# Matching a wanted transverse speed of sound within crystals of space group R3m

This search looks among 11 crystals of space group R3m for one whose transverse speed of sound equals 3.54 km/s, within 0.09 km/s. Candidates are calculated one after the other with PET-OMat-S in UPET 0.3.1. Each candidate's mean atomic mass is already known. The table below lists these values.

| candidate | mean atomic mass (u) |
|---|---|
| Zn2CuAuGe2 | 89 |
| ZrHf2Ti2N5 | 61 |
| NbSi4C5 | 27 |
| HfCrCN | 64 |
| Si9Pb | 46 |
| Mg2TeS | 52 |
| Ca4SiGe7 | 58 |
| HfCrSiC | 68 |
| Cd3Hg2SeS4 | 95 |
| SrTiNi2Bi2 | 112 |
| BaHfBiSb | 162 |

Previous results for crystals of space group R3m point to a common trend, in which candidates with a higher mean atomic mass mostly have a lower transverse speed of sound. This trend is used to pick the next candidate.

1. Starting with Mg2TeS, the calculated transverse speed of sound is 2.11 km/s.
2. To bring the value up, the next candidate should have a lower mean atomic mass. The choice is NbSi4C5, at 27 u, which gives 5.00 km/s.
3. From the last two points, a straight line predicts a mean atomic mass of roughly 40 u. The nearest remaining crystal is Si9Pb, with 46 u. It yields 3.60 km/s.

This crystal is the one that was looked for, so the search ends here.